Uniaxial stress of FeNi9Pt2 (P4/mmm) as a function of strain along [001] under uniaxial stress

The aim is to set the strain along [001] under uniaxial stress so that FeNi9Pt2 (P4/mmm) reaches a uniaxial stress of −1.75 GPa, to within 0.20 GPa. Calculations with EAM in LAMMPS 22 Jul 2025 are used for this. Only a fixed set of settings is allowed: -2, -1, +1 and +2 %.

To begin, we take +2 %. This yields 2.05 GPa. The result so far is too high. Physics gives a guide here: more stretching needs more tensile stress. Following it, we choose −1 % and obtain −0.86 GPa. From the last two runs, a linear estimate gives roughly −1.9 %. The closest setting we can use is −2 %. There the value is −1.64 GPa. The target is met, so the search finishes.